### Choosing biaxial strain in the (111) plane to set the mean nearest-neighbour distance of Si3SnC4 (P-43m)

The aim is to find the biaxial strain in the (111) plane at which Si3SnC4 (P-43m) has a mean nearest-neighbour distance of 1.9324 Å, to within 0.0008 Å. I use GFN1-xTB in tblite. Available settings: -1, -0.5, 0, +0.5 and +1 %. Calculations at other settings are not possible.

Starting at +1 %, I get 1.9493 Å. The value so far is too high. Since stretching a crystal usually moves its atoms apart, I moved to 0 %, which gives 1.9447 Å. Right direction, but too short a step. I continue to -0.5 % and get 1.9385 Å. Drawing a straight line through the last two results puts the target near -0.99 %. At -1 %, the nearest setting, I obtain 1.9325 Å. This result lies within the tolerance of the target, and I stop after four runs.